### Which of the crystals that contain indium has the wanted effective hole mass

The target is an effective hole mass of 0.13 mₑ, within 0.01 mₑ. There are 9 crystals that contain indium to choose from. Candidates are calculated one by one, using PBE+D3(BJ) in the unnamed code. We start from known values. Earlier calculations give the band gap of all candidates, listed here.

```
candidate	band gap (eV)
In4Se3S (Pm)	0.42
Ga2In2TeSe3 (Cm)	0.33
In4Se3S (R3m)	0.32
GaInTeSe (Cm)	0.31
NbInS4 (I-4)	0.94
AlGa2In3Se3S3 (Cm)	0.81
Al2GaIn9Te3Se9 (P31m)	0.52
In2SeS (P-3m1)	0.56
Ga3In3Te4Se2 (Cm)	0.40
```

The choice is guided by earlier results. In crystals that contain indium, the band gap and the effective hole mass mostly rise together. A larger band gap points to a larger effective hole mass.

The first candidate is AlGa2In3Se3S3. Its effective hole mass comes out at 0.28 mₑ.

That is too high. So the next crystal should have a smaller band gap. The choice is In2SeS, with a band gap of 0.56 eV. It gives 0.18 mₑ.

A linear estimate points to a band gap of roughly 0.44 eV. Of the remaining crystals, In4Se3S (Pm) is closest, with 0.42 eV. The calculation gives 0.15 mₑ.

The last two results define a straight line. That line meets the target at a band gap near 0.33 eV. So Ga2In2TeSe3 is next, at 0.33 eV. It yields 0.13 mₑ.

This is the crystal we were looking for.